Finding a suitable Young's modulus among crystals that contain lead

This page records a search among 9 crystals that contain lead for a Young's modulus of 53 GPa (tolerance 2 GPa). Each candidate was calculated individually with MACE-MPA-0 as implemented in MACE 0.3.16. For each candidate, the mean nearest-neighbour distance has already been calculated. These values are collected below.

```
candidate	structure	mean nearest-neighbour distance (Å)
Ni2AuPb	Heusler	2.74
SiGe2Pb	Pmm2	2.52
MgPbS2	R-3m	2.75
SiSn2Pb	R3m	2.68
MnCo3Si3Pb	R3	2.36
ThPbBr6	P-31c	2.89
GeSnPb2	P-4m2	2.81
CaPbC2O6	R-3	1.54
SnPb5Te6	C2/m	3.25
```

Among crystals that contain lead, a larger mean nearest-neighbour distance has in earlier results mostly gone together with a lower Young's modulus, and the search makes use of this.

1. The value obtained for SiSn2Pb, the starting candidate, is 31 GPa.
2. The value lies below the target. MnCo3Si3Pb, whose mean nearest-neighbour distance is smaller at 2.36 Å, is therefore calculated next and gives 141 GPa.
3. The last two results define a straight line. It reaches the target at a mean nearest-neighbour distance of about 2.62 Å. Among those left, SiGe2Pb is closest, at 2.52 Å, and gives 52 GPa.

This is the crystal that was looked for, and the search concludes after three runs.